# Looking through crystals of space group I-4m2 for the right bulk modulus

The search ran over 10 crystals of space group I-4m2, looking for a bulk modulus of 84 GPa within 1 GPa. Candidates were calculated one after another with Stillinger-Weber in LAMMPS. Earlier calculations had already given us the mean nearest-neighbour distance of all the candidates. They are listed here.

| candidate | mean nearest-neighbour distance (Å) |
|---|---|
| Hg3Te2S | 2.6775 |
| Cd7Se2S5 | 2.5447 |
| CdHgSeS | 2.5606 |
| Hg7Se2S5 | 2.5533 |
| Zn5Te2SeS2 | 2.4710 |
| CdHg4S5 | 2.5340 |
| Zn7Se2S5 | 2.3681 |
| Hg5TeS4 | 2.5654 |
| Cd3TeS2 | 2.5861 |
| Zn5TeSe2S2 | 2.4353 |

For crystals of space group I-4m2, earlier results suggested that when the mean nearest-neighbour distance was larger, the bulk modulus was mostly lower. That steered the choice.

Our first calculation was for Hg3Te2S and gave a bulk modulus of 49 GPa.

Since the result was below the target, we moved to a smaller mean nearest-neighbour distance and took Zn5TeSe2S2 (2.4353 Å), which gave 84 GPa.

That matched 84 GPa, which made this the crystal we had been after.